We used GPAW with PBE+D3(BJ) to work out which thickness of a hydrogen-capped film with (11-20) faces gave SnC (wurtzite) an ionisation energy of 4.71 eV, allowing 0.02 eV either way. Before any of this, the crystal structures had been relaxed with PBEsol. Only the settings 5.3, 7.1, 8.9 and 10.7 Å are admissible for the calculations.

At 10.7 Å, the starting point, the calculation gave 4.48 eV. That first run, at the outermost setting, gave a value that was too low. Nothing lay past it, so we went the other way to 8.9 Å, and the result was 4.57 eV.

We were moving the right way without getting there yet, so we pushed on to 7.1 Å and got 4.71 eV. The run at 7.1 Å gave 4.71 eV, which met the target of 4.71 eV. In all we had made three runs.